Determination of the biaxial strain in the (010) plane at which Hf2SnPbO6 (Amm2) attains a target density

The aim was to find the biaxial strain in the (010) plane for which the density of Hf2SnPbO6 (Amm2) equals 9.022 g/cm³ to within 0.020 g/cm³. To this end, r2SCAN calculations were run with VASP. Calculations can be performed only at the following settings: -1, 0, +1 and +2 %.

The search was started at 0 %. The result was 9.139 g/cm³. A value that is too high has been obtained up to this point. Since stretching a crystal usually lowers its density, the setting +2 % is selected next, and the result is 8.916 g/cm³. The last two results, joined by a straight line, place the target at about +1.0 %. At +1 %, the nearest setting available, 9.027 g/cm³ was obtained. This lies within the tolerance, and the search is ended.